At which strain along [100] under uniaxial stress does the volume per atom of SiGeSn2 (Pmm2) reach 28.54 Å³, within 0.02 Å³? To answer this, calculations with PBE in GPAW are run at several settings. A run is possible at each of -2.25, -1.5, -0.75 and 0 %, and these are the only settings we can use.

At 0 %, the initial run gives a value of 28.77 Å³. The result up to this point is too high. It is known that stretching a crystal usually gives it more volume, so the setting has to be shifted accordingly, and with -0.75 % the calculation gives 28.65 Å³. Drawing a straight line through the two latest results, we expect the target near -1.44 %. We therefore run at -1.5 %, the closest setting available, and obtain 28.54 Å³. Since this is within the tolerance, no further runs are needed, and the search ends after three runs.